At what pressure does the lattice parameter c of Cu3Ag3Sn2 (Pmm2) reach 4.9398 Å, within 0.0060 Å? We answer this with PBEsol calculations in VASP 6.6.1. Runs are limited to 0, 2.5, 5 and 10 GPa, and no intermediate settings are available.

We begin at 10 GPa, which gives 4.8473 Å. Physically, pressure usually shortens the lattice parameters. As the value so far is too low, the next run was made with 5 GPa, which yields 4.9049 Å. From the last two runs, a linear estimate puts the target at roughly 2.0 GPa. The run at 2.5 GPa, the nearest available setting, gives 4.9384 Å. This lies within the tolerance, and the search is complete after three runs in total.